### Adjusting the biaxial strain in the (0001) plane to reach a set minimum direct gap in BiTeCl (P6_3mc)

The aim was to find the biaxial strain in the (0001) plane for which BiTeCl (P6_3mc) has a minimum direct gap of 1.029 eV, to a tolerance of 0.010 eV. Calculations were carried out with PBEsol+D3(BJ) in GPAW. The crystal structures used in these calculations had previously been relaxed with PBE+D3(BJ). Runs are available at 0, +1.5, +3 and +4.5 % and at no other settings.

The first run was performed at +3 % and gave 0.945 eV.

The result lies below the target. To establish the trend, a second point was calculated at +4.5 %, giving 0.931 eV.

This moved away from the target. We therefore turned to the opposite side and calculated at +1.5 %, obtaining 1.027 eV.

This meets the target: at +1.5 %, the value is 1.027 eV, reached after three runs.